The task is to find the biaxial strain in the (0001) plane at which ScGa2InO6 (R3) has a band gap of 3.67 eV, to within 0.01 eV. Calculations with r2SCAN, run in the unnamed plane-wave code, are used for this. For this question, the available settings are -3, -2, -1 and 0 % only.

Starting at 0 %, the calculation gives 3.56 eV. Since the first run sat at the end of the available range and fell short of the target, the remaining candidates all lie on one side. -2 % is taken next and yields 3.76 eV. A straight line through the last two runs reaches the target at about -1.1 %. The nearest available setting is -1 %, which gives 3.67 eV. Since this value is within the tolerance, no further run is needed. In total, the search took three runs.